The static permittivity of ScInO3 (C2/m) is to be brought to 17.60, within 0.10. The required pressure is found by runs with PBEsol, done in VASP 6.6.1. Only the settings 0, 2.5, 5 and 10 GPa are available for runs.

At 0 GPa, a first value of 18.51 is obtained. Too high a value was returned by the first run. That run had been made at an extreme setting. For this reason the remaining candidates all lie on one side, and 2.5 GPa is taken next. The result is 17.64. This lies within the tolerance of the target. The search is finished after two runs.